The aim is to find the biaxial strain in the (010) plane that brings the volume per atom of Zr3HfN4 (Cmmm) to 11.86 Å³, within 0.03 Å³. This is done by a sequence of calculations with PET-OMat-S in UPET. The settings open to calculation are restricted to -1.6, -0.8, 0, +0.8 and +1.6 %.

The search is begun at 0 %, where 12.02 Å³ is obtained.

Because the current result is too high and stretching a crystal usually gives it more volume, the search proceeds to -0.8 %. The value found there is 11.87 Å³.

The tolerance is thereby met, and no further runs are needed.